## A search over crystals of three elements for a chosen maximum zone-centre phonon frequency without LO shift

In this exercise we look among 10 crystals of three elements for one with a maximum zone-centre phonon frequency without LO shift of 263.2 cm⁻¹, within 20.0 cm⁻¹. The maximum zone-centre phonon frequency without LO shift is calculated for one candidate at a time with SevenNet-l3i5 in SevenNet.

The following table shows the mean nearest-neighbour distance for each candidate, as obtained in earlier calculations.

\begin{tabular}{lr}
\hline
candidate & mean nearest-neighbour distance (Å) \\
\hline
HfNb3O8 (Pmmm) & 2.0563 \\
MnPtGe (P6\_3/mmc) & 2.6077 \\
Zr3GeO8 (Amm2) & 1.9797 \\
NiPt4Ge5 (P3m1) & 2.5007 \\
V6InSn (Pm-3) & 2.5322 \\
HfRuSi (half-Heusler) & 2.6095 \\
HfV2C3 (P-3m1) & 2.1380 \\
Fe2CoNi (Heusler) & 2.4079 \\
Mn2GaB (Pmn2\_1) & 2.1056 \\
Zr3GeO8 (Pmmm) & 2.1551 \\
\hline
\end{tabular}

We can guide the search with a trend seen in earlier results for crystals of three elements: where the mean nearest-neighbour distance is larger, the maximum zone-centre phonon frequency without LO shift is mostly lower.

As a first candidate we take MnPtGe, which gives 219.2 cm⁻¹. Because the value is below the target, we look for a smaller mean nearest-neighbour distance and take V6InSn (2.5322 Å). Its result is 230.7 cm⁻¹. The result lies below the target. Following the rule of thumb, we pick a crystal whose mean nearest-neighbour distance is smaller, namely NiPt4Ge5 (2.5007 Å), and obtain 231.2 cm⁻¹. Too low. A crystal with a smaller mean nearest-neighbour distance should bring us closer, so we try Fe2CoNi with 2.4079 Å, which gives 252.8 cm⁻¹. This crystal is therefore the one we were looking for, and the search ends here.